**Which of the crystals that contain hydrogen has the wanted maximum zone-centre phonon frequency without LO shift**

Which of 15 crystals that contain hydrogen has a maximum zone-centre phonon frequency without LO shift of 1529.2 cm⁻¹, within 100.0 cm⁻¹? The maximum zone-centre phonon frequency without LO shift is calculated for one candidate at a time. The calculations use r2SCAN in the unnamed code.

Earlier calculations give the mean nearest-neighbour distance of each candidate. The table lists them.

<table>
<tr><th>candidate</th><th>structure</th><th>mean nearest-neighbour distance (Å)</th></tr>
<tr><td>ThPd2H2</td><td>P6/mmm</td><td>1.9805</td></tr>
<tr><td>K2MgH4</td><td>I4/mmm</td><td>2.2294</td></tr>
<tr><td>MgH2</td><td>Pbcn</td><td>1.9081</td></tr>
<tr><td>MgH2</td><td>Pa-3</td><td>1.9565</td></tr>
<tr><td>Ag2HIO</td><td>Pnma</td><td>1.8239</td></tr>
<tr><td>YHF</td><td>half-Heusler</td><td>2.3350</td></tr>
<tr><td>Na2H6SeSO10</td><td>P1</td><td>1.3433</td></tr>
<tr><td>AcH2</td><td>fluorite</td><td>2.5631</td></tr>
<tr><td>Li4HN</td><td>I4_1/a</td><td>1.9396</td></tr>
<tr><td>ZrH2</td><td>I4/mmm</td><td>2.0803</td></tr>
<tr><td>Na4LiH5</td><td>I4/mmm</td><td>2.2396</td></tr>
<tr><td>KH</td><td>rock salt</td><td>2.8292</td></tr>
<tr><td>NaCuH2S2</td><td>C2</td><td>1.7266</td></tr>
<tr><td>Sr2CaGa3Sn3H3</td><td>R3</td><td>2.1613</td></tr>
<tr><td>AlHO2</td><td>Pmn2_1</td><td>1.3583</td></tr>
</table>

For crystals that contain hydrogen, earlier results link two properties. When the mean nearest-neighbour distance is larger, the maximum zone-centre phonon frequency without LO shift is mostly lower. The search follows this trend.

First comes ZrH2. Its result is 1328.9 cm⁻¹. The result is below the target. A crystal with a smaller mean nearest-neighbour distance is needed. ThPd2H2 has a mean nearest-neighbour distance of 1.9805 Å, and it gives 1286.3 cm⁻¹. ThPd2H2 shows the limits of the guide. Its result is further from the target. The mean nearest-neighbour distance does not explain everything. The search goes on. Being too low, the value calls for a smaller mean nearest-neighbour distance. For MgH2 (Pbcn), with 1.9081 Å, the result is 1493.1 cm⁻¹. The search ends here. This crystal is the one sought.